# Finding the pressure that gives BaLiAs (P-6m2) a chosen volume per atom

This section asks what pressure brings the volume per atom of BaLiAs (P-6m2) to 26.1 Å³. A tolerance of 0.1 Å³ applies, and the calculations use r2SCAN in VASP. Calculations are available only at 0, 0.5, 1 and 1.5 GPa.

The first setting tried is 0 GPa. It gives 27.1 Å³.

So far the value is too high. The relevant fact is that pressure lowers the volume per atom. Accordingly, 1 GPa is tried next. Its result is 26.5 Å³.

The last two runs define a straight line that meets the target at roughly 1.67 GPa. The setting 1.5 GPa lies closest to this. It gives 26.1 Å³.

This result is within the tolerance. No further run is needed.